The question here is at which biaxial strain in the (001) plane the volume per atom of AlInB2Sb4 (Cm) reaches 23.64 Å³, within 0.04 Å³. We answer it with PET-OMAD-S calculations in UPET 0.3.1. The settings we can run are -3, -2, -1 and 0 %, and those are the only ones available to us.

We begin at -3 %, which gives 23.41 Å³. Here the physics tells us where to go: stretching a crystal usually gives it more volume. Our value is too low, so we step to -1 % and get 23.90 Å³.

Putting a straight line through the last two results puts the target at roughly -2.1 %. The closest setting is -2 %, and there we get 23.65 Å³. This is close enough to 23.64 Å³, and we can stop after three runs.